A target longitudinal speed of sound among crystals that contain boron

The task is to find which of 11 crystals that contain boron has a longitudinal speed of sound of 7.445 km/s, within 0.100 km/s. The longitudinal speed of sound is calculated for one candidate at a time with PET-OMat-S in UPET 0.3.1.

The following table lists the volume per atom for each candidate, taken from earlier calculations.

```
candidate    structure  volume per atom (Å³)
AlBSb2           P-4m2                24.124
InB3P4           P-4m2                14.596
Al3GaB2AsP5         Cm                17.903
In4B4Sb5As3       Pmm2                24.209
ReBC            P6_3mc                 8.755
AlB4P5              Cm                13.311
Ta2NbB2         P4/mbm                12.774
BaPt2B2         I4/mmm                18.214
Ga3BSbP3          P3m1                20.196
InBO3             R-3c                10.897
Fe5SnB2         I4/mcm                11.415
```

Earlier results for crystals that contain boron show that those with a larger volume per atom mostly have a lower longitudinal speed of sound. The search uses this to choose the next candidate.

For Ga3BSbP3, the first candidate, the result is 5.202 km/s.

The result lies below the target. Next is AlB4P5, whose volume per atom of 13.311 Å³ is smaller, and the calculation gives 9.701 km/s.

Drawing a straight line through the last two results places the target near a volume per atom of 16.763 Å³. Next is Al3GaB2AsP5 (17.903 Å³), which gives 7.443 km/s.

The result is close enough to the target, and the search stops at this crystal.